Target: a maximum atomic spin moment of 2.88 μB for KFeTe2 (C2/c), with a tolerance of 0.01 μB. The setting to vary is the biaxial strain in the (010) plane, and the calculations use PBE in GPAW. The settings available for the runs are -1.5, 0, +1.5 and +3 %, and no others.

Run one is at -1.5 %. It gives 2.80 μB.

The value from the first run, made at the extreme setting, is too low. With only one direction left, we take 0 % next. The result is 2.84 μB.

Following a straight line through the two latest results, the target should lie near +1.5 %. The run at +1.5 %, the nearest setting, gives 2.87 μB.

This is close enough to 2.88 μB: 2.87 μB at +1.5 %, found in three runs.